We search for the strain along [001] under uniaxial stress that brings the volume per atom of InCuW2O8 (P2) to 11.562 Å³ ± 0.006 Å³, using PBEsol in VASP 6.6.1. No settings other than -2, -1, 0, +1 and +2 % can be run.

Starting from +2 % gives 11.619 Å³.

The value so far is too high. Since stretching a crystal usually gives it more volume, the next run uses 0 %, which gives 11.559 Å³. This is within the tolerance, so the search ends after two runs.